**Picking from crystals of space group P2_1 by mean nearest-neighbour distance**

Here the task is to find, among 13 crystals of space group P2_1, a crystal whose mean nearest-neighbour distance is 2.4188 Å, with a tolerance of 0.0300 Å. Each candidate is calculated separately with r2SCAN, running the unnamed code.

The following table gives the mean atomic mass of the candidates, which is known beforehand.

```
candidate     mean atomic mass (u)
Ni4Si3Ge                        49
HfSiO4                          45
Re2SiGe                        118
TiP2O7                          22
NiPtSiGe                        89
Zr2TeSO2                        62
NiRuGe2                         76
Al2CoNi                         43
Zn2SiGeN4                       36
Mg2AlInP2O10                    26
Mg2SiSnN4                       31
CsPH2O4                         29
Ni2SiGe                         55
```

Earlier results tell me that, for crystals of space group P2_1, the mean nearest-neighbour distance mostly follows the mean atomic mass. This guides which candidate I try next. For Ni4Si3Ge, the first candidate, I find 2.3550 Å. Too low, then. I move to Ni2SiGe, whose mean atomic mass is higher at 55 u, and get 2.3554 Å. The result is too low. The next candidate should have a higher mean atomic mass, so I take NiRuGe2, with 76 u, and obtain 2.4148 Å. That is within the tolerance, so this is the crystal I was looking for.